**Search over pressure for a target minimum direct gap in Li2AlAgN2 (Pmn2_1)**

This section follows a search for the pressure that brings the minimum direct gap of Li2AlAgN2 (Pmn2_1) to 0.271 eV, with a tolerance of 0.006 eV, based on PBE runs in SIESTA. Runs are available at 0, 3, 6 and 12 GPa and at no other settings, which means the setting in question can only be one of these.

The first run, at 0 GPa, gives 0.400 eV. The first run sat at one end of the available settings, and its value came out too high. That left settings on one side only, so the search moved to 6 GPa, which gave 0.349 eV. A straight line through the last two runs reaches the target at about 15.2 GPa, so the nearest available setting, 12 GPa, is taken next and gives 0.271 eV. Since the value is within the tolerance, the search ends at this run, having used three runs in total.

The table below lists every run described above, in the order in which it was carried out.

| pressure (GPa) | minimum direct gap (eV) |
|---|---|
| 0 | 0.400 |
| 6 | 0.349 |
| 12 | 0.271 |